One candidate at a time, calculations with PBE in CP2K determine the formation energy until one of 14 crystals of space group P-4m2 gives -2.977 eV/atom within 0.100 eV/atom. Earlier calculations give the volume per atom of each candidate, as the following table lists.

```
candidate,volume per atom (Å³)
NaCuH2O2,10.283
ZrSnO4,12.002
Co2NCl,12.918
ZnCdSe2,26.827
NbAsO4,11.396
SiGe2Sn,25.968
ZrSnS4,22.338
HfNbO4,10.916
Hf3TiO8,10.900
ZrSnSe4,26.139
RbCaScN2,24.431
Al2SbP,25.300
HfNbS4,19.477
ZrSnTe4,33.008
```

Earlier results for crystals of space group P-4m2 show that those with a larger volume per atom mostly have a higher formation energy. This guides the choice of candidates.

The first candidate is Hf3TiO8. Its formation energy is -3.385 eV/atom.

The result falls short of the target. The search moves to a larger volume per atom and takes Co2NCl (12.918 Å³), which gives 0.110 eV/atom.

By a linear estimate, the target corresponds to a volume per atom of about 11.136 Å³. Of the candidates left, HfNbO4 with 10.916 Å³ comes closest and returns -2.926 eV/atom.

This crystal is the one the search looks for, so the search stops here.